For K2Se (antifluorite), we look for the pressure giving a lattice parameter a of 7.3428 Å, accepting results within 0.0200 Å. The calculations use PBEsol in ABINIT. Only the settings 0, 1, 2 and 3 GPa are available for runs in this workflow.

Starting at 0 GPa gives a value of 7.6098 Å.
Because pressure usually shortens the lattice parameters and the current value is too high, the workflow selects 2 GPa as the next setting. It returns 7.3765 Å.
Still short of the target, although the direction was correct. A run further on, at 3 GPa, returns 7.2886 Å.
The search ends without a match. Settings 2 GPa and 3 GPa are adjacent and bracket 7.3428 Å, yet both results fall outside the tolerance. Of the two, 2 GPa comes closest with 7.3765 Å, and linear interpolation places the target at roughly 2.4 GPa.